For ZnCN2 (I-42d) I look for the share of Zn replaced by Mg that brings the density to 2.5 g/cm³, give or take 0.1 g/cm³, using HSE06 in VASP 6.6.1. The settings available to me are 0, 25, 50, 75 and 100 %, and no others.

At 0 % the first run gives 3.2 g/cm³. The first run already sat at an end of the available settings and gave a value that is too high. Only one direction is left to try. I took 50 %, which gives 2.6 g/cm³. Close enough to 2.5 g/cm³. I stop the search after two runs.